### Matching a wanted formation energy within crystals that contain vanadium

The goal is a crystal with a formation energy of 0.42 eV/atom. A deviation of up to 0.06 eV/atom is accepted. There are 10 crystals that contain vanadium to choose from. We calculate them one by one with PBE+rVV10L in VASP 6.6.1. Earlier calculations provide the volume per atom for each candidate, as listed in the table.

```
candidate,structure,volume per atom (Å³)
Nb2VCN2,I4/mmm,10.38
VMoSi,half-Heusler,16.79
TaVMoP3,P-6,14.51
NbV2WGe8,Pmmm,15.42
VCoSi,half-Heusler,13.16
HfVMnOs,F-43m,14.60
TaVN2,Pmm2,9.82
VWSi,half-Heusler,17.04
ZrVMnOs,F-43m,14.79
V3Ge4Sn,P-43m,24.46
```

Earlier results for crystals that contain vanadium show that those with a larger volume per atom mostly have a higher formation energy. This guides the choice of candidate.

1. HfVMnOs is calculated first. It gives -0.31 eV/atom.
2. Since the result is too low, VWSi comes next. Its volume per atom of 17.04 Å³ is larger. The calculation gives 0.57 eV/atom.
3. A linear estimate from the last two results points to a volume per atom near 16.62 Å³. The closest remaining candidate is VMoSi (16.79 Å³). Its result is 0.41 eV/atom.

The crystal matches the target within the tolerance. The search ends.